**Dependence of the density of states near the Fermi level of RhRu9 (P-6m2) on the biaxial strain in the (0001) plane**

The question here is which biaxial strain in the (0001) plane gives RhRu9 (P-6m2) a density of states near the Fermi level of 0.806 states/eV per atom, within 0.005 states/eV per atom. It is answered by a series of PBEsol calculations in SIESTA. Before these calculations, the structures had been relaxed with r2SCAN. Calculations are available only at the settings -2.4, -1.2, 0, +1.2 and +2.4 %.

The initial run is made at 0 % and gives 0.855 states/eV per atom.

The first result exceeds the target. To learn which way the value changes, a second run is made at −2.4 %, and it yields 0.808 states/eV per atom.

That result is within the tolerance, and the search is complete after two runs.